Here's the question. At what biaxial strain in the (001) plane does the band gap of GeO2 (rutile) reach 1.448 eV, within 0.010 eV? We answer it with PBEsol calculations in Quantum ESPRESSO. Runs are possible at -1.2, 0, +1.2 and +2.4 %. That's the full list.

Start with -1.2 %. It comes out at 1.694 eV.

The first run used the extreme setting. Its value came out too high. That leaves one direction. We try 0 % and get 1.574 eV.

Put a straight line through those two points. The target sits at roughly +1.3 %. We run +1.2 %, the nearest setting, and get 1.476 eV.

Right direction, too small a step. Next is +2.4 %. Result: 1.402 eV.

So the search ends without a match. The target is 1.448 eV. It sits between +1.2 % and +2.4 %. There is no setting between those two. The best we have is +1.2 %, which gives 1.476 eV. A linear estimate puts the target at about +1.7 %.